Searching among films with (110) faces for a crystal with a chosen maximum atomic spin moment

Calculations at the PBE level in GPAW are used here to find, one by one, which of 15 films with (110) faces has a maximum atomic spin moment of 3.367 μB, within 0.100 μB.

From earlier calculations, mean nearest-neighbour distance is already known for each candidate:

```
candidate       crystal structure                     film  mean nearest-neighbour distance (Å)
MnPtSb(110)                     –  11 Å, Mn at the surface                                2.642
Fe2CoNi(110)               P4/mmm                    8.2 Å                                2.414
MnZn(110)               CsCl type                    4.2 Å                                2.631
Co2RhRu(110)               P4/mmm                    7.4 Å                                2.501
FeNi(110)                       –   9 Å, Fe at the surface                                2.489
Co2Cu(110)                 I4/mmm                    3.6 Å                                2.376
Al2Fe3Ru3(110)                  –   8 Å, Ru at the surface                                2.507
MnFe2Ni(110)                 Pmmm                    4.1 Å                                2.424
NiCuRu(110)                  I4mm                    7.3 Å                                2.478
MnNiSb(110)          half-Heusler                   10.4 Å                                2.504
TiVGe4(110)                  F222                    8.6 Å                                2.551
MnNi2Sn(110)              Heusler                    4.3 Å                                2.514
MnFe2Co(110)                 P4mm                    8.0 Å                                2.418
MnCrTe2(110)               P4/mmm                    5.7 Å                                2.756
MnGa(110)                  P4/mmm                   15.3 Å                                2.632
```

Among films with (110) faces, a larger mean nearest-neighbour distance has mostly gone with a larger maximum atomic spin moment in earlier results, and the choice here follows this.

For the first candidate, FeNi(110), the maximum atomic spin moment comes out at 2.946 μB. Too low. Next is TiVGe4(110), whose mean nearest-neighbour distance of 2.551 Å is larger, with a result of 1.427 μB. That is further from the target than before, so the mean nearest-neighbour distance of TiVGe4(110) did not predict it well. The search continues. Since the result is too low, MnCrTe2(110) is chosen next for its larger mean nearest-neighbour distance of 2.756 Å, and it gives 4.109 μB. Since the result is above the target, MnPtSb(110) is chosen next for its smaller mean nearest-neighbour distance of 2.642 Å. Its result is 3.877 μB. Since the result is too high, MnZn(110) is chosen next for its smaller mean nearest-neighbour distance of 2.631 Å, and it gives 3.329 μB. This crystal is the one that was looked for, and the search ends here.